The task is to find the share of Hf replaced by Zr at which the mean nearest-neighbour distance of HfSe2 (CdI2 type) reaches 2.668 Å, within 0.001 Å. PBE+D3(BJ) calculations in VASP provide the answer. We can run calculations only at 0, 33.3, 66.7 and 100 %.

We start at 0 % and obtain 2.666 Å. The search opens at the extreme end of the range, and the result there is too low. That leaves settings on one side only. We run 33.3 % next and obtain 2.668 Å. That meets the target of 2.668 Å within the tolerance, and the search stops.